At which strain along [0001] under uniaxial stress does the band gap of AlBN2 (P3m1) come to 5.896 eV, within 0.020 eV? This was answered with PBE0@PBE calculations in GPAW 26.7.0. All structures were taken from prior relaxations with PBEsol. Runs were possible only at -1.2, 0, +1.2 and +2.4 %.

The search started at 0 %, which gave 6.170 eV.
One run above the target left the direction open, so the next was made at +2.4 %. It gave 5.891 eV.
That met the target of 5.896 eV within the tolerance, which closed the search.